Ba4Zr3SnO12 (P4/mmm): density against biaxial strain in the (001) plane

This search varies the biaxial strain in the (001) plane for Ba4Zr3SnO12 (P4/mmm). The target is a density of 6.258 g/cm³, give or take 0.020 g/cm³. The calculations use MACE-MPA-0 in MACE. The runs are limited to -2, -1, 0, +1 and +2 %.

At +1 %, the first run yields 6.085 g/cm³. So far the result is too low. Since stretching a crystal usually lowers its density, the next run uses 0 %. The result is 6.171 g/cm³. Drawing a straight line through the last two results gives about -1.0 %. The nearest setting we can use is -1 %. There the value is 6.259 g/cm³. This result meets the target. The search stops after three runs.